# The biaxial strain in the (0001) plane needed for a chosen band gap in Al2GaInO6 (R3)

Target: a band gap of 2.677 eV for Al2GaInO6 (R3), with a tolerance of 0.020 eV. We vary the biaxial strain in the (0001) plane and calculate each case with PBE in VASP 6.6.1. The settings we can actually compute are -0.8, 0, +0.8 and +1.6 %, and no others.

The first run, at 0 %, gives 2.872 eV. That is too high. One run does not tell us which way to go, so we try -0.8 % next and get 2.966 eV. The linear estimate from the last two runs is about +1.66 %. The nearest setting we can use is +1.6 %: 2.665 eV. That is within the tolerance, so the search stops here.